Adjusting the maximum zone-centre phonon frequency without LO shift of Mg3Sb2 (P-3m1) by varying the pressure

The question here is which pressure gives Mg3Sb2 (P-3m1) a maximum zone-centre phonon frequency without LO shift of 260 cm⁻¹, to within 1 cm⁻¹. Calculations with PBEsol, run in VASP, are used to answer it. The possible settings for a run are limited to 0, 1, 2 and 3 GPa, so the answer has to be found among these values.

A first calculation at 0 GPa returns 246 cm⁻¹. The starting setting was the most extreme one available, and the value it produced was too low. It follows that the answer must lie among the settings on one side only. The next step therefore takes 1 GPa, with the result 251 cm⁻¹. The last two runs, joined by a straight line, point to roughly 2.8 GPa. The closest setting that can be used is 3 GPa, and it yields 260 cm⁻¹. That is within the tolerance, and no further run is needed.